Using PBE in VASP, we calculate the electron affinity of 12 films with (11-20) faces one by one until one reaches 4.397 eV within 0.080 eV. Earlier calculations have already provided the band gap of every candidate:

| candidate | crystal structure | film | band gap (eV) |
|---|---|---|---|
| InAu2BiSb2(11-20) | R3m | 4.6 Å | 0.5 |
| InBSbP(11-20) | P3m1 | 7.9 Å | 0.8 |
| ZnS(11-20) | P6_3mc | 5.8 Å | 2.6 |
| KLuS2(11-20) | R-3m | 6.0 Å | 1.9 |
| MgZn3SeS3(11-20) | R3m | 3.9 Å | 3.0 |
| ScCuS2(11-20) | P3m1 | 3.8 Å | 1.6 |
| LuYO3(11-20) | P3m1 | 5.4 Å | 2.3 |
| AlGaCu2O4(11-20) | P-3m1 | 7.4 Å | 0.9 |
| BN(11-20) | wurtzite | 5.1 Å | 3.9 |
| In4AsP2N(11-20) | R3m | 8.2 Å | 0.7 |
| MgZn3Se2S2(11-20) | P3m1 | 6.0 Å | 2.4 |
| Li2ICl(11-20) | R-3m | 8.0 Å | 3.9 |

For films with (11-20) faces, earlier results link a larger band gap mostly to a smaller electron affinity. The next candidate is chosen accordingly.

Starting with ScCuS2(11-20), we obtain an electron affinity of 3.735 eV.

Too low. We move to a smaller band gap and take In4AsP2N(11-20) (0.7 eV), which gives 4.439 eV.

This is the crystal that was looked for, and the search ends.